This search sought the pressure giving In5AgTe8 (C2) a volume per atom of 32.1 Å³, within 0.1 Å³. All runs used PBEsol with VASP 6.6.1. Runs were possible only at 0, 1, 2 and 3 GPa.

The first run, at 0 GPa, gave 34.2 Å³. The value so far was too high. Since pressure lowers the volume per atom, the next run used 1 GPa, which gave 33.0 Å³. A linear estimate from the last two runs put the target near 1.7 GPa. The run at 2 GPa, the closest setting available, gave 32.1 Å³. This was within the tolerance, and the search for 32.1 Å³ ended after three runs.